This page records a search for the pressure that brings the lattice parameter b of Ge3SnS4 (Pmmm) to 5.372 Å (tolerance 0.002 Å), using LDA as implemented in CP2K. Calculations are available only at 0, 0.5, 1 and 1.5 GPa.

At 1 GPa, the initial calculation yields 5.384 Å. So far the value is too high. It is known that pressure usually shortens the lattice parameters. The search therefore continues with 1.5 GPa, and the result is 5.372 Å. This result is close enough to the target, within the stated tolerance, and the search ends at this point.